Finding the biaxial strain in the (001) plane at which K2NiO2 (I4/mmm) reaches a target mean nearest-neighbour distance

The aim of this numerical experiment is to find the biaxial strain in the (001) plane at which the mean nearest-neighbour distance of K2NiO2 (I4/mmm) reaches 2.1147 Å, within 0.0010 Å, using PET-OMat-S calculations in UPET. Only the settings -3, -2, -1 and 0 % are admissible in the runs, which means that the search proceeds over these values alone.

A first calculation at -3 % gives a value of 2.1333 Å.

The extreme setting used in the first run produced a value that was too high, which leaves only one side of the range open. The run with -1 % follows and gives 2.1188 Å.

From a straight line through the last two points, the target should lie at about -0.4 %. The closest setting that can be used is 0 %, which yields 2.1117 Å.

The search ends without a setting that satisfies the tolerance. Settings -1 % and 0 % are neighbours and their results enclose the target of 2.1147 Å, yet both miss it by more than allowed. Interpolating linearly between them places the target near -0.4 %, while the closest actual result, 2.1117 Å, belongs to 0 %.